### Selection among crystals of three elements by band gap

This memo records a search among 10 crystals of three elements for a band gap of 0.605 eV within 0.100 eV, calculating one candidate at a time with RPBE+D3 in VASP.

For guidance, the already known mean atomic mass of the candidates is tabulated below.

| candidate | structure | mean atomic mass (u) |
|---|---|---|
| Ga3AlAs4 | Amm2 | 67 |
| SrSnO3 | cubic perovskite | 51 |
| Mg3ZnO4 | Cmmm | 25 |
| InAlSb2 | P-4m2 | 96 |
| InAlN2 | Pmn2_1 | 42 |
| AlB3As4 | P-43m | 45 |
| GaAlAs2 | R3m | 62 |
| InAlSb2 | R3m | 96 |
| AlInAs2 | Pmn2_1 | 73 |
| LaAlO3 | cubic perovskite | 43 |

Earlier results for crystals of three elements show that a higher mean atomic mass mostly goes with a smaller band gap. This guides the choice among crystals of three elements. Candidate 1: Mg3ZnO4. Result: 3.239 eV. Since the value exceeds the target, Ga3AlAs4 is chosen next for its higher mean atomic mass of 67 u. Result: 0.662 eV. This crystal is the one sought. The search is complete.